## Required biaxial strain in the plane normal to [001] for a given volume per atom of ZnO (wurtzite)

For ZnO (wurtzite) I looked for the biaxial strain in the plane normal to [001] that gives a volume per atom of 11.57 Å³, accepting a deviation of up to 0.02 Å³. The calculations were done with PBEsol in the unnamed plane-wave code. I can run the calculation at -3, -2.4, -1.8, -1.2, -0.6 and 0 % and at no other setting.

Starting point: 0 %, with a result of 11.78 Å³.
The value so far is too high. Since stretching a crystal usually gives it more volume, I moved to -1.2 %, which gave 11.63 Å³.
A straight line through the last two runs reaches the target at about -1.68 %. The nearest available setting is -1.8 %, which gives 11.56 Å³.
The result is within tolerance of the target, so no further runs are needed. Total: three runs.